Using MACE-MPA-0 in MACE 0.3.16, I compute the maximum zone-centre phonon frequency without LO shift of one candidate after another among 15 crystals of four elements until one is at 1004.5 cm⁻¹ to within 30.0 cm⁻¹. From earlier calculations I already have the volume per atom of each candidate:

| candidate | structure | volume per atom (Å³) |
|---|---|---|
| CaBiAsO6 | P312 | 13.618 |
| TaBiP2O10 | Pm | 13.653 |
| ZrRu2PbO6 | P4/mmm | 12.261 |
| Al3B2Sb2As3 | R3m | 21.572 |
| Al3InSb2As2 | Amm2 | 27.855 |
| TaNbMnCr3 | R3m | 13.717 |
| ZrTiCr2N4 | Pmm2 | 9.676 |
| BaSr2Hf3O9 | Cmmm | 14.416 |
| Zr2VRu3Si3 | Amm2 | 15.294 |
| SrMnOsO4 | I4mm | 13.115 |
| LaY2Sc3O9 | Cm | 13.219 |
| Al2Ga3Sb3As2 | R3m | 27.236 |
| TaAlCoRh | P4mm | 13.897 |
| ZrTa2Si4Ge2 | C2 | 15.530 |
| AlGa4BN6 | P3m1 | 10.531 |

Previous results for crystals of four elements link a larger volume per atom with a lower maximum zone-centre phonon frequency without LO shift in most cases, and I choose the next candidate with that in mind. First run: TaNbMnCr3, with a maximum zone-centre phonon frequency without LO shift of 322.4 cm⁻¹. That is too low, so next is a crystal with a smaller volume per atom: AlGa4BN6, at 10.531 Å³. It gives 986.4 cm⁻¹. Good enough: this crystal meets the target, and it took two runs.